Using VASP 6.6.1 and PBE, we search for the biaxial strain in the (111) plane at which BaTaO3 (cubic perovskite) reaches a volume per atom of 14.19 Å³ within 0.03 Å³. Calculations are available only at the following settings: -1.5, 0, +1.5 and +3 %.

The first run, at 0 %, gives 13.99 Å³.

Physics tells us that stretching a crystal usually gives it more volume. With the current value too low, the search moves to +1.5 %, which gives 14.21 Å³.

With this result inside the tolerance, the search ends after two runs.

Between the runs, an interpolation puts exactly 14.19 Å³ at roughly +1.36 %.